Calculations with MACE-MPA-0 in MACE 0.3.16 are used to find, among 10 crystals of space group R3m, one whose maximum zone-centre phonon frequency without LO shift is 307 cm⁻¹ within 20 cm⁻¹. Candidates are taken one at a time. Previous calculations give the bulk modulus for each of the candidates. These values are set out in the table that follows.

```
candidate    bulk modulus (GPa)
Cd2Pb3SeS4                 53.3
ScAlGa2N4                 217.6
DyTlTeSe                   32.5
Mg2Zn3Se4S                 53.6
Al5As2P2N                  90.8
Ga3In2P5                   72.4
Si8SnC                     80.6
TaNb3P3C                  160.2
TaAlSiC                   135.5
Hf4NiPt3Ge4               163.3
```

In earlier results for crystals of space group R3m, a higher maximum zone-centre phonon frequency without LO shift was mostly found where the bulk modulus was higher. This relation, limited to crystals of space group R3m, is used to select candidates.

The first candidate is DyTlTeSe, with a maximum zone-centre phonon frequency without LO shift of 141 cm⁻¹. The value is too low. A crystal with a higher bulk modulus is taken next, Si8SnC (80.6 GPa), and gives 693 cm⁻¹. A straight line through the last two results puts the target at a bulk modulus of about 47.0 GPa. Of the candidates left, Cd2Pb3SeS4 comes closest (53.3 GPa), and it gives 254 cm⁻¹. Joining the last two results by a straight line gives a bulk modulus of about 56.6 GPa for the target. Mg2Zn3Se4S, with 53.6 GPa, is the closest of those remaining and gives 332 cm⁻¹. Summary of the unsuccessful search: according to the rule used and the results to date, the required bulk modulus lies between 53.3 GPa and 53.6 GPa. No candidate left untried falls in that range. Closest value: 332 cm⁻¹, obtained for Mg2Zn3Se4S.